The aim is to establish, by TPSS calculations in VASP 6.6.1, the pressure at which the minimum direct gap of CsPbBr2Cl (P4/mmm) equals 1.59 eV to within 0.02 eV. The crystal structures were relaxed beforehand with PBE. Only the settings 0, 0.5, 1, 1.5 and 2 GPa are available for calculation.

A first calculation at 1 GPa yields 1.77 eV. Too high, and the direction is not yet known, so a second point was taken at 1.5 GPa, giving 1.68 eV.

Drawing a straight line through the two most recent results puts the target near 2.00 GPa. At 2 GPa, the closest available setting, the result is 1.60 eV. That is close enough to the target, and the search stops at this point.

All calculations referred to above are set out below in the order performed.

```
pressure (GPa)  minimum direct gap (eV)
1                                  1.77
1.5                                1.68
2                                  1.60
```